## Search among single layers that contain chlorine for a prescribed electron affinity

PBE+D3(BJ) calculations in Quantum ESPRESSO 7.5 are used to identify, among 10 single layers that contain chlorine, a crystal whose electron affinity equals 2.270 eV within 0.100 eV. One candidate is calculated at a time. The following table lists the candidates together with their band gap, taken from earlier calculations.

| candidate | band gap (eV) |
|---|---|
| CaCdCl4 | 4.10 |
| CdHgCl4 | 2.74 |
| ZnCdCl4 | 4.10 |
| AlAgCl4 | 3.17 |
| CdBiClO2 | 3.17 |
| BiClO | 2.80 |
| LiGaCl4 | 3.31 |
| CuTe2Cl | 0.82 |
| Mg2BrCl3 | 5.61 |
| AlClO | 5.85 |

In previous results for single layers that contain chlorine, the band gap and the electron affinity tend to move in opposite directions, so a larger band gap is taken to indicate a smaller electron affinity when candidates are selected.

A value of 4.155 eV is obtained for CuTe2Cl, the first candidate.

The result lies above the target, and the next candidate is therefore CaCdCl4, whose band gap is larger at 4.10 eV. A value of 3.954 eV is obtained.

As the result is too high, AlClO is calculated next, its band gap of 5.85 eV being larger. It yields 2.016 eV.

A straight line through the last two results places the target at a band gap of about 5.62 eV. Of the remaining candidates, Mg2BrCl3 (5.61 eV) lies closest and gives 2.251 eV.

This result is within the tolerance, so this crystal was identified as the one sought.